Finding a match in band gap among crystals that contain oxygen

I wanted one of 8 crystals that contain oxygen with a band gap of 6.54 eV, within 0.20 eV. The candidates were calculated one by one with PBE+D3 in VASP. The structures themselves come from an earlier relaxation with PBEsol, not with the method used here.

These are the candidates, along with their mean atomic mass, which is already known:

```
candidate	structure	mean atomic mass (u)
Ba2PbO4	I4/mmm	77.98
La2SeO6	C2/c	50.31
Ge3SnO8	C2	38.72
KZn2BCl2O3	R32	33.28
CdSeO3	Pnma	47.88
CuSnO2	P4/nmm	53.56
LiAlO2	R-3m	16.48
MgCdCu2O4	Pm	40.98
```

Among crystals that contain oxygen, the earlier data show mean atomic mass and band gap mostly moving in opposite directions: a higher mean atomic mass usually means a smaller band gap. The choice of candidates follows that.

First up: Ba2PbO4, with a band gap of 1.52 eV.

Too low means going to a lower mean atomic mass. For Ge3SnO8 (mean atomic mass 38.72 u) the result is 2.84 eV.

That's below the target. Next is LiAlO2, whose mean atomic mass is lower at 16.48 u, and it gives 6.47 eV.

It's within the tolerance, so this is the one. Total: three runs.